The question for Al2O3 (R-3c) is at which pressure its minimum direct gap reaches 6.101 eV, within 0.010 eV. We answer it with PBEsol calculations in VASP 6.6.1. We can run the calculations at 0, 1.5, 3, 4.5 and 6 GPa and at no other settings.

We start at 0 GPa and get 6.035 eV. Run one was already at the end of the range, and the value was too low. That leaves one direction to go, so the next run used 3 GPa. Result: 6.179 eV. A linear estimate from the last two points puts the target near 1.4 GPa, so we run the closest setting, 1.5 GPa, and get 6.108 eV. The search ends here, since this is within the tolerance. Total: three runs.